So for PbTiO3 (P4mm), we're looking for the biaxial strain in the (001) plane where the minimum direct gap comes out at 1.97 eV, within 0.03 eV. The runs are PBE, done in FLEUR. We didn't relax the structures in this step. They'd been relaxed with PBEsol before. The choices are 0, +0.8, +1.6 and +2.4 %. Those are the only settings we can run.

At 0 %, the result is 2.24 eV. That's our starting point. The first run used the extreme setting. Its value came out too high. That leaves one direction. We try +1.6 % and get 1.92 eV. The target is caught between 0 % and +1.6 %. We go to +0.8 %, between the two, and get 2.05 eV. So the search ends without a match. The target is 1.97 eV. It sits between +0.8 % and +1.6 %. There is no setting between those two. The best we have is +1.6 %, which gives 1.92 eV. A linear estimate puts the target at about +1.29 %.

Here is the full list of runs, in the order they were done.

```
strain (%),minimum direct gap (eV)
0,2.24
1.6,1.92
0.8,2.05
```